Selecting from scandium vacancies by defect formation energy

This search aims to identify, among 10 scandium vacancies, one whose defect formation energy equals 7.272 eV within 0.300 eV. The defect formation energy of each candidate is computed individually with MACE-MPA-0 in MACE. Earlier calculations provide the outward shift of the neighbours for every candidate. These values are given in the following table.

\begin{tabular}{lrrr}
\hline
candidate & crystal structure & defect & mean outward shift of neighbours (Å) \\
\hline
Y2Sc4O9 & R3 & Sc vacancy (5-fold site), cell of 59 atoms & 0.4 \\
YSc4N5 & C2/m & Sc vacancy (site 2 of 2), cell of 49 atoms & 0.2 \\
Sc3AlGaN5 & Cm & Sc vacancy (site 3 of 3), cell of 29 atoms & 0.1 \\
Sc2GeTe4 & I-4m2 & Sc vacancy (site 1 of 2), cell of 34 atoms & 0.1 \\
Sc2O3 & Ia-3 & Sc vacancy (site 1 of 2), cell of 39 atoms & 0.2 \\
Sc2GaInO6 & R3 & Sc vacancy (site 1 of 2), cell of 39 atoms & 0.2 \\
ScAl3C3 & P6\_3/mmc & Sc vacancy, cell of 55 atoms & 0.1 \\
ScGaS3 & – & Sc vacancy, sheet, cell of 34 atoms & 0.1 \\
ScHfTaO6 & P4\_2nm & Sc vacancy, cell of 35 atoms & 0.2 \\
ScTaB4 & Pmmm & Sc vacancy, −1.5\% biaxial strain in the (001) plane, cell of 23 atoms & 0.0 \\
\hline
\end{tabular}

Earlier results show a trend for scandium vacancies: those with a larger outward shift of the neighbours mostly have a higher defect formation energy. Candidates are chosen with this in mind. Beginning with the Sc vacancy in ScTaB4, the calculation yields a defect formation energy of 4.176 eV. This is below the target, so a crystal with a larger outward shift of the neighbours is taken next. The choice is the Sc vacancy in Sc2GeTe4, whose outward shift of the neighbours is 0.1 Å, and it gives 3.182 eV. With the Sc vacancy in Sc2GeTe4, the search moved away from the target rather than toward it, in contradiction to the rule of thumb. Evidently more than the outward shift of the neighbours is involved. The search is carried on from here. To bring the result up, a candidate with a larger outward shift of the neighbours is needed. The next calculation is for the Sc vacancy in YSc4N5, with an outward shift of the neighbours of 0.2 Å, and gives 7.518 eV. This crystal is therefore the one sought, and the search ends here.